Calculations with SevenNet-0+D3(BJ) in SevenNet are used to find at which pressure the lattice parameter b of HfSi2N4 (Cc) equals 9.65 Å, within 0.01 Å. Calculations are available only at 0, 2, 4 and 6 GPa.

At 2 GPa, the first calculation gives 9.62 Å. So far the value is too low. It is known that pressure usually shortens the lattice parameters, and this points to 0 GPa as the next setting. The calculation there gives 9.65 Å. That is close enough to the target of 9.65 Å, and the search stops here.